We are looking among 12 crystals of space group P2/c that contain oxygen for one with a minimum direct gap of 3.3 eV, to within 0.1 eV. Each candidate is calculated separately with r2SCAN in VASP 6.6.1. The atomic positions and cell shapes used here were obtained earlier with PBE. Each candidate's mean atomic mass is known in advance and given below.

```
candidate  mean atomic mass (u)
HfTiO4                    48.39
ZnWO4                     52.20
GeSnO4                    42.56
ZrTiO4                    33.85
YTaO4                     55.64
YNbO4                     40.97
LaTaO4                    63.98
TaInO4                    59.96
LaNbO4                    49.30
LuTaO4                    69.99
LuNbO4                    55.31
ScTaO4                    48.32
```

Earlier results tell us that for crystals of space group P2/c that contain oxygen, the minimum direct gap is mostly larger when the mean atomic mass is higher. That guides the choice here.

First up is YNbO4, with a result of 4.1 eV. That is too high, so next we take a crystal with a lower mean atomic mass: ZrTiO4, whose mean atomic mass is 33.85 u. It gives 3.2 eV. ZrTiO4 gives 3.2 eV, within tolerance. We needed two runs to find it.